Among 13 films with (001) faces, one with an ionisation energy of 6.8 eV, within 0.1 eV, is sought. Calculations use PBEsol in GPAW, for one candidate at a time. The geometries come from an earlier relaxation with PBE.

Earlier calculations provide the band gap for each candidate, as listed in the table.

| candidate | crystal structure | film | band gap (eV) |
|---|---|---|---|
| ZrO2(001) | P2_1/c | 10.6 Å | 3.693 |
| ZrGeSO3(001) | – | 11 Å, S at the surface | 0.975 |
| MgS(001) | rock salt | 13.1 Å | 2.671 |
| HfTiO4(001) | P2/c | 7.7 Å | 2.163 |
| NaBiSe2(001) | Fd-3m | 15.1 Å | 1.307 |
| Ba2TiO4(001) | I4/mmm | 20.2 Å | 1.794 |
| Ba2PbO4(001) | I4/mmm | 20.1 Å | 1.210 |
| MgC2(001) | I4/mmm | 8.4 Å | 2.773 |
| TlCl(001) | rock salt | 16.3 Å | 2.532 |
| Si(001) | C2/m | 11.1 Å, H-capped | 1.095 |
| Ba2SnO4(001) | I4/mmm | 20.2 Å | 2.308 |
| SiGe6(001) | C2/m | 9.2 Å, H-capped | 0.704 |
| KNa2I3(001) | – | 11 Å, Na at the surface | 3.335 |

Earlier work on films with (001) faces shows a trend. A larger band gap mostly comes with a higher ionisation energy. The next candidate is chosen with this in mind.

For NaBiSe2(001), the first candidate, the ionisation energy is 4.9 eV.

Too low. The next candidate should have a larger band gap. MgC2(001), at 2.773 eV, gives 6.8 eV.

This is the answer. MgC2(001) reaches 6.8 eV and meets the target after two runs.